We have been working through 13 crystals that contain aluminium to find one with a Young's modulus of 74.82 GPa, within 4.00 GPa, by calculating the Young's modulus of each candidate in turn with SevenNet-l3i5 in SevenNet. The mean nearest-neighbour distance of each candidate is known from earlier calculations and is listed in the table below.

<table>
<tr><th>candidate</th><th>mean nearest-neighbour distance (Å)</th></tr>
<tr><td>Na2AlGaO4 (C2/m)</td><td>2.073</td></tr>
<tr><td>Al2PbB2O7 (R32)</td><td>1.562</td></tr>
<tr><td>Al4Co (R-3m)</td><td>2.578</td></tr>
<tr><td>Al3InSb2AsP (Cm)</td><td>2.528</td></tr>
<tr><td>AlGa2In2P5 (R3m)</td><td>2.412</td></tr>
<tr><td>Ti2Al5Co2Rh5 (P4mm)</td><td>2.574</td></tr>
<tr><td>Sc2AlGaIn2N6 (Cm)</td><td>2.012</td></tr>
<tr><td>Al4CdSnO8 (F-43m)</td><td>2.005</td></tr>
<tr><td>CaLiAlCu (F-43m)</td><td>2.865</td></tr>
<tr><td>Zn6AlGa3O12 (Pm)</td><td>1.970</td></tr>
<tr><td>TiAl2PbO6 (P-3m1)</td><td>1.922</td></tr>
<tr><td>SrLiAl (P6_3/mmc)</td><td>3.124</td></tr>
<tr><td>Zr6AlSb (C2/m)</td><td>3.052</td></tr>
</table>

Since earlier work on crystals that contain aluminium found that a larger mean nearest-neighbour distance usually accompanies a lower Young's modulus, the candidates were chosen with this in mind.

1. The first candidate was TiAl2PbO6, whose Young's modulus came out as 136.81 GPa.
2. With the value above the target, we moved to Ti2Al5Co2Rh5, whose mean nearest-neighbour distance of 2.574 Å is larger, and found 142.14 GPa.
3. The calculation for Ti2Al5Co2Rh5 did not follow the rule of thumb and led away from the target, so the mean nearest-neighbour distance cannot be the whole story. We pressed on with the remaining candidates. Since the value lay above the target, the next candidate was SrLiAl, which has a larger mean nearest-neighbour distance of 3.124 Å, and its calculation returned 32.05 GPa.
4. The last two results, joined by a straight line, suggest a mean nearest-neighbour distance of about 2.910 Å. The nearest remaining candidate is CaLiAlCu (2.865 Å), for which we found 45.63 GPa.
5. As that fell short of the target, Al4Co followed, a crystal with a smaller mean nearest-neighbour distance (2.578 Å), and it gave 73.65 GPa.

With this result the sought crystal had been found, and no further candidates were examined.